For 11 crystals that contain tantalum, the question is which one has a formation energy of −1.42 eV/atom, give or take 0.06 eV/atom. The formation energy of each candidate is calculated in turn with PBEsol in CP2K.

Earlier calculations give the volume per atom for every candidate, as listed here.

| candidate | structure | volume per atom (Å³) |
|---|---|---|
| Ta2Se5 | I4/mmm | 39.021 |
| Ta3NbRu4 | I4/mmm | 15.640 |
| TaP | NiAs type | 15.452 |
| TaNbS5 | Pm | 23.826 |
| ZrTaN2 | P-6 | 11.933 |
| Ta2NbN3 | P3 | 11.188 |
| TaNbCo6 | Fm-3m | 11.581 |
| CaTa4Sn3O14 | R-3m | 13.414 |
| ZrTaV2N4 | R-3m | 9.810 |
| TaN | NiAs type | 10.560 |
| Ta2NbAl9 | Fmmm | 15.762 |

Among crystals that contain tantalum, a larger volume per atom has mostly gone with a higher formation energy in earlier results, and the search uses this as a guide.

First in line is Ta2NbAl9, with a formation energy of −0.35 eV/atom. That is too high, so a crystal with a smaller volume per atom comes next: ZrTaV2N4, with 9.810 Å³. It gives −1.40 eV/atom. The search ends here, since this crystal meets the target of −1.42 eV/atom.